Screening crystals of space group Fm-3m for a chosen density of states near the Fermi level

Among 9 crystals of space group Fm-3m, we seek one whose density of states near the Fermi level is 0.420 states/eV per atom, to within 0.030 states/eV per atom. Each candidate is calculated in turn with PBE, using SIESTA. The table below lists the volume per atom of the candidates, as obtained in earlier calculations.

| candidate | volume per atom (Å³) |
|---|---|
| Ta3Nb | 18.232 |
| La2ScTiO6 | 12.920 |
| AlCu3 | 12.431 |
| Sr2MgReSe6 | 26.078 |
| NaSr2OsS6 | 23.373 |
| Ba2NbRuO6 | 13.573 |
| NiCu3 | 11.674 |
| K2MoCl6 | 26.639 |
| NbW3 | 16.565 |

Earlier results for crystals of space group Fm-3m show that those with a larger volume per atom mostly have a higher density of states near the Fermi level as well. This guides the choice of the next candidate. We begin with Ba2NbRuO6, for which the calculation gives 0.344 states/eV per atom. The result falls short of the target. We therefore turn to NbW3, whose volume per atom is larger at 16.565 Å³, and obtain 0.415 states/eV per atom. The value is within the tolerance of the target, and this crystal is the one sought.